The task is to find the pressure at which the Young's modulus of TlBiS2 (R-3m) reaches 70 GPa, within 1 GPa. PBEsol calculations in VASP provide the answer. We can run calculations only at 0, 2, 4 and 6 GPa.

The search begins at 0 GPa, which gives 63 GPa. The search opens at the extreme end of the range, and the result there is too low. That leaves settings on one side only. We run 2 GPa next and obtain 70 GPa. That result meets the tolerance, and the search ends after two runs.